Target: a band gap of 1.1 eV ± 0.1 eV for BiSbSe3 (single layer). Setting varied: biaxial strain in its plane. Method: PBE0@PBE, run in GPAW. The geometries come from a prior relaxation with PBEsol. Only the settings 0, +1.2, +2.4 and +4.8 % are available for runs.

The first run, at 0 %, gives 1.6 eV.
An extreme setting was tried first, and its value is too high. The search therefore moves to the remaining side, starting with +1.2 %, which yields 1.5 eV.
A straight line through the last two runs reaches the target at about +6.0 %. The nearest available setting is +4.8 %, which gives 1.1 eV.
The result is close enough to 1.1 eV, and the search is complete after three runs.